A step-by-step search among films that contain cadmium for a target electron affinity

We have 11 films that contain cadmium. We want one with an electron affinity of 4.46 eV, give or take 0.03 eV. Each candidate is calculated separately with PBE in GPAW. The structures used here were not relaxed with the same method. They were relaxed beforehand with PBEsol.

Here is a table of the band gap for all candidates. The values come from earlier calculations.

<table>
<tr><th>candidate</th><th>crystal structure</th><th>film</th><th>band gap (eV)</th></tr>
<tr><td>ZnCdTeSe(11-20)</td><td>P3m1</td><td>6.4 Å</td><td>1.95</td></tr>
<tr><td>MgCdSe2(110)</td><td>I-42d</td><td>12.7 Å</td><td>1.93</td></tr>
<tr><td>CdTe(10-10)</td><td>wurtzite</td><td>7.9 Å</td><td>1.51</td></tr>
<tr><td>CdHgTeSe(11-20)</td><td>P3m1</td><td>4.5 Å</td><td>1.97</td></tr>
<tr><td>Cd4Se3S(10-10)</td><td>–</td><td>15 Å, S at the surface</td><td>1.14</td></tr>
<tr><td>In2CdSe4(101)</td><td>I-42m</td><td>10.4 Å</td><td>1.07</td></tr>
<tr><td>CdHgS2(11-20)</td><td>P3m1</td><td>8.3 Å</td><td>1.43</td></tr>
<tr><td>BeCdSeS(11-20)</td><td>R3m</td><td>7.7 Å</td><td>2.32</td></tr>
<tr><td>Cd2Si2AsP3(11-20)</td><td>–</td><td>8 Å, As at the surface</td><td>0.50</td></tr>
<tr><td>CdSnAs2(110)</td><td>I-42d</td><td>8.6 Å</td><td>0.63</td></tr>
<tr><td>Mg2Zn5Cd3O10(11-20)</td><td>–</td><td>8 Å, Mg at the surface</td><td>1.19</td></tr>
</table>

Earlier work on films that contain cadmium gives us a hint. If the band gap is larger, the electron affinity is mostly smaller. We follow this hint when choosing.

1. We start with Mg2Zn5Cd3O10(11-20). The calculation gives 4.39 eV.
2. The target is higher than this. We move to a crystal with a smaller band gap. That is In2CdSe4(101), at 1.07 eV. The result is 4.47 eV.

So this crystal matches the target of 4.46 eV. We can stop the search now.